# The band gap as a criterion for choosing among crystals that contain nitrogen

This section searches 11 crystals that contain nitrogen for a band gap of 5.116 eV, with a tolerance of 0.200 eV. The calculations use PBEsol+D3 in GPAW 26.7.0 and proceed candidate by candidate. A separate relaxation with PBEsol supplied the crystal structures.

The table below lists the mean atomic masses of the candidates, which are already known.

```
candidate  structure  mean atomic mass (u)
Al2PN           P3m1                    25
ZnGeN2        Pna2_1                    42
ZnGeSn2N4        I-4                    54
NaLiN2O6         R-3                    15
BN          wurtzite                    12
Al2GaInN4       P3m1                    37
InN        rock salt                    64
Si3N4         P6_3/m                    20
GaInN2          P3m1                    53
Al3InN4        Pm-3m                    31
AlN         wurtzite                    20
```

Among crystals that contain nitrogen, a higher mean atomic mass has in earlier results mostly gone together with a smaller band gap. The search draws on this tendency. A first calculation for AlN gives a band gap of 4.076 eV. The next candidate, BN, has a lower mean atomic mass of 12 u, since the last result was too low. It gives 5.248 eV. With this result the target is met within the tolerance. This crystal is the answer, and the search took two runs.